### Finding a crystal with a given Debye temperature among crystals that contain oxygen

The target is a Debye temperature of 459 K, with a tolerance of 10 K. There are 12 crystals that contain oxygen to choose from. We calculate them one at a time, with PBE in CP2K. Each candidate has a known mean atomic mass. The following table lists them.

```
candidate                  mean atomic mass (u)
SrCaSn2O6 (Fm-3m)                          46.1
BaSrHf2O6 (I-42m)                          67.8
HfSiGeSnO8 (Cmm2)                          43.8
BaTaO3 (cubic perovskite)                  73.3
HfSi2SnO8 (Immm)                           40.1
AlBO3 (R-3c)                               17.2
MgTiO3 (cubic perovskite)                  24.0
SiGeO4 (I-4)                               27.5
HfSiO4 (F-43m)                             45.1
AlGaIn2O6 (R3)                             42.2
SrTiO3 (cubic perovskite)                  36.7
YTaSi2O8 (I-4m2)                           37.8
```

Earlier results for crystals that contain oxygen show a trend. Those with a higher mean atomic mass mostly have a lower Debye temperature. We use this to guide our choice.

Our first choice is AlGaIn2O6. For it we obtain 521 K.

The result is above what we want. We turn to SrCaSn2O6, which has a higher mean atomic mass of 46.1 u. Its calculation gives 532 K.

With SrCaSn2O6, we got further from the target. The rule of thumb did not work here. Other things besides the mean atomic mass matter. The search goes on. Since the value is too high, the next candidate is BaSrHf2O6, whose mean atomic mass is higher (67.8 u). Result: 484 K.

The target is lower than this. We move to a crystal with a higher mean atomic mass. That is BaTaO3, at 73.3 u. The result is 458 K.

So this crystal matches the target of 459 K. We can stop the search now.